Goal: a minimum direct gap of 2.51 eV, within 0.08 eV, among 14 crystals that contain aluminium. Method PBEsol, program VASP, one crystal per run. Volume per atom for each candidate, from earlier calculations:

```json
[
  {"candidate": "Al5InAs5P (Cm)", "volume per atom (Å³)": 23.25},
  {"candidate": "Al2Ga2As3P (Cm)", "volume per atom (Å³)": 22.15},
  {"candidate": "Al4GaN5 (Imm2)", "volume per atom (Å³)": 10.66},
  {"candidate": "Y3Al5N8 (Cm)", "volume per atom (Å³)": 12.92},
  {"candidate": "Al5BiSb4 (R3m)", "volume per atom (Å³)": 29.84},
  {"candidate": "AlTlAg2S4 (I-4)", "volume per atom (Å³)": 22.71},
  {"candidate": "Al2GaP3 (Cc)", "volume per atom (Å³)": 20.35},
  {"candidate": "Al3In2SbAs4 (R3m)", "volume per atom (Å³)": 26.19},
  {"candidate": "Al5In2N7 (I-4m2)", "volume per atom (Å³)": 11.75},
  {"candidate": "GaAlN2 (C2)", "volume per atom (Å³)": 10.53},
  {"candidate": "LiAlS2 (P6_3/mmc)", "volume per atom (Å³)": 19.23},
  {"candidate": "Al3Ga2Sb4As (Imm2)", "volume per atom (Å³)": 27.68},
  {"candidate": "Al8Sb6AsP (Amm2)", "volume per atom (Å³)": 27.21},
  {"candidate": "AlGaO3 (Pmn2_1)", "volume per atom (Å³)": 14.21}
]
```

Previous results for crystals that contain aluminium: larger volume per atom, mostly smaller minimum direct gap. Used to order the candidates.

1. The first candidate, Al5InAs5P, gives 1.43 eV.
2. To bring the result up, AlGaO3 is calculated next, with a smaller volume per atom of 14.21 Å³. It gives 2.50 eV.

This crystal fits. No further candidates checked.